A chosen band gap sought among crystals of space group Pm

It was to be found which of 13 crystals of space group Pm reaches a band gap of 1.91 eV, within 0.10 eV. For this, the candidates were calculated one at a time with HSE06@PBE, using GPAW. Structural relaxation had been carried out beforehand with PBEsol. Below, each candidate is given with its mean atomic mass, which was known in advance.

| candidate | mean atomic mass (u) |
|---|---|
| Hf2SiGeO8 | 48.8 |
| YAl6GaN8 | 27.0 |
| Ga2In2As3P | 78.1 |
| TaSbO5 | 54.7 |
| Zn3In2Si3N8 | 38.9 |
| YAlGa2P4 | 47.4 |
| Ca4ZrHf3S12 | 58.6 |
| AlGaSbAs | 73.3 |
| Al5InSb6 | 81.7 |
| CdGeH2O4 | 31.4 |
| AlGa2BP4 | 37.6 |
| Cd2SeSO6 | 43.2 |
| Al4Ga4As5P3 | 53.4 |

The candidates were chosen with the help of earlier results for crystals of space group Pm, in which a higher mean atomic mass mostly goes together with a smaller band gap. The first calculation was done for YAl6GaN8 and gave a band gap of 4.06 eV. The result exceeded the target, and Ca4ZrHf3S12, whose mean atomic mass was 58.6 u, was chosen for its higher mean atomic mass. It gave 1.51 eV. By a linear estimate through the last two results, the target lies at a mean atomic mass of about 53.6 u. Among the remaining candidates, Al4Ga4As5P3 is closest, at 53.4 u, and gave 1.86 eV. The tolerance is met, so this is the crystal that was being looked for.